Question: which of 13 crystals of space group P-43m reaches a volume per atom of 35.7 Å³, to within 0.9 Å³? Candidates are run one after another with r2SCAN in the unnamed code. Here is the mean atomic mass of every candidate, known beforehand:

```
candidate   mean atomic mass (u)
Ga3InN4                     47.5
GaSb3N4                     61.4
Hf3SnO8                     65.2
Y3ZnTlP4                    73.4
Al4SbAs3                    56.8
Cd4Cu4AsP3                  72.6
In4BiSb3                   129.2
Mg3As2P4                    38.5
Ga4AsN3                     49.5
In4SbP3                     84.2
Hg3PbS4                    117.2
Y4Sb2S3                     77.3
GaAl3N4                     25.8
```

For crystals of space group P-43m, earlier results point to a rule: a higher mean atomic mass usually means a larger volume per atom. That guides the choice of candidates.

We start with Y4Sb2S3, which gives 34.0 Å³. Too low. We move to a higher mean atomic mass and try In4SbP3 (84.2 u), which gives 27.9 Å³. With In4SbP3, the result moved away from the target instead of toward it. The mean atomic mass isn't all that counts, so we go on with the search. Since that is too low, we pick Hg3PbS4, whose mean atomic mass is higher at 117.2 u. Its result is 28.2 Å³. That is too low, so next comes a crystal with a higher mean atomic mass: In4BiSb3, at 129.2 u. It gives 36.0 Å³. That fits, so the search stops with this crystal.